Among 10 crystals of space group P2_1/c, the one with a minimum direct gap of 0.9 eV, within 0.2 eV, was sought. The minimum direct gap was calculated for one candidate at a time at the PBE level with Quantum ESPRESSO. All calculations were performed on geometries previously relaxed with PBEsol. The following table gives the known mean atomic mass for each candidate.

| candidate | mean atomic mass (u) |
|---|---|
| ZrHfS4 | 66.3 |
| HfO2 | 70.2 |
| La2YScO6 | 50.8 |
| LiLa2TaO6 | 56.2 |
| YScAl2O6 | 28.4 |
| TaIrO4 | 72.9 |
| BiSbO4 | 65.8 |
| Y2Si2O7 | 31.5 |
| TaNO | 70.3 |
| Au2BiS3 | 116.5 |

The choice of the next candidate was based on earlier results for crystals of space group P2_1/c, according to which a higher mean atomic mass is mostly accompanied by a smaller minimum direct gap.

For HfO2, the first candidate, the minimum direct gap was calculated as 4.3 eV.

This result is too high, so a crystal with a higher mean atomic mass was chosen next: Au2BiS3, whose mean atomic mass is 116.5 u. It gave 0.8 eV.

This crystal matches the target of 0.9 eV within the tolerance and was accordingly taken as the result of the search.